### Locating the biaxial strain in the (100) plane that yields a desired strain normal to the plane for NbFePb2O6 (P4/mmm)

This section locates the biaxial strain in the (100) plane at which the calculated strain normal to the plane of NbFePb2O6 (P4/mmm) equals -0.469 %, within 0.070 %. All runs use PBE in VASP. Calculations are available only at -1, -0.5, +0.5 and +1 %.

At +0.5 %, the initial calculation yields -0.339 %.

The value obtained so far is too high. It is known that a crystal that is stretched in a plane usually gets thinner across it, so the search moves to +1 % and obtains -0.667 %. Between the neighbouring settings +0.5 % and +1 %, the results enclose the target of -0.469 % without either falling inside the tolerance. The best available value is -0.339 %, obtained with +0.5 %. Interpolating linearly, the target would be reached at about +0.70 %.